One at a time, 12 crystals of space group Pm are calculated with PBE in GPAW until one gives a maximum atomic spin moment of 0.463 μB within 0.060 μB. Crystal structures were relaxed beforehand with PBEsol.

For each candidate, the density of states near the Fermi level from earlier calculations is shown below.

| candidate | DOS within 0.2 eV of the Fermi level (states/eV per atom) |
|---|---|
| Co6NiRh | 1.152 |
| VPdPt2Si2Ge2 | 0.504 |
| Fe3CoB4 | 0.691 |
| CoRh | 1.389 |
| Cr2BiSb3 | 0.583 |
| Co6NiRu | 1.321 |
| MnAl5Co2NiPt | 0.493 |
| Co6NiPd | 1.093 |
| Mn3CoB4 | 0.544 |
| Co3IrSi3Ge | 0.432 |
| CrW3CN3 | 0.506 |
| NiPt2RuSi4 | 0.390 |

Within crystals of space group Pm, previous results link a higher density of states near the Fermi level mostly to a larger maximum atomic spin moment. The next candidate is chosen with this in mind. Starting with CoRh yields 1.736 μB. A lower density of states near the Fermi level is needed, and Fe3CoB4 (0.691 states/eV per atom) is calculated next, returning 1.219 μB. Next is Co3IrSi3Ge, whose density of states near the Fermi level of 0.432 states/eV per atom is lower. Its result is 0.324 μB. A straight line through the last two results puts the target at a density of states near the Fermi level of about 0.472 states/eV per atom. Closest among those left is MnAl5Co2NiPt (0.493 states/eV per atom), which gives 1.168 μB. The search concluded without a match. Based on the results obtained and the rule guiding the selection, the desired crystal should have a density of states near the Fermi level between 0.432 states/eV per atom and 0.493 states/eV per atom, yet none of the remaining untried candidates falls within this range. The closest computed value, 0.324 μB, was found for Co3IrSi3Ge.